# Tuning the change in volume per atom of In2CuAu4Sn (Pmm2) by pressure

The study seeks the pressure at which In2CuAu4Sn (Pmm2) has a change in volume per atom of -9.980 %, within 0.400 %. We run PBEsol in VASP to find it. Runs are available at 4, 8, 12 and 16 GPa and at no other setting.

Our first run uses 8 GPa and returns -7.414 %. This is too high, and one run does not show which way to go, so we try 16 GPa next. It gives -12.032 %.

A straight line through the last two runs reaches the target at about 12.4 GPa. The nearest available setting, 12 GPa, gives -9.931 %. This falls inside the tolerance, and no further run is needed.